This entry searches 12 crystals of two elements for an electronic permittivity of 10.95 within 0.20, calculating one candidate at a time by LDA in Quantum ESPRESSO 7.5. Before these calculations I relaxed the crystal structures with a different method, PBEsol. From earlier calculations, the candidates have the minimum direct gaps shown here.

```
candidate,minimum direct gap (eV)
LaCl3 (P6_3/m),4.0
SiO2 (I4_1/amd),6.8
LiCl (rock salt),6.2
AlN (zinc blende),4.1
LiF (rock salt),9.0
HfO2 (P4_2/mnm),3.9
Si3N4 (I-43d),4.1
GaP (zinc blende),1.7
GeC5 (P3m1),2.6
BaH2 (Pnma),3.1
GeO2 (P3_221),3.4
Al2O3 (R3m),4.1
```

The choice is guided by a trend seen earlier for crystals of two elements. Where the minimum direct gap is larger, the electronic permittivity is mostly lower.

For LiF, the first candidate, the result is 2.09. Since the result lies below the target, I choose a candidate with a smaller minimum direct gap. It is GaP (1.7 eV), and the result is 10.89. This crystal fits 10.95, and it ends the search after two runs.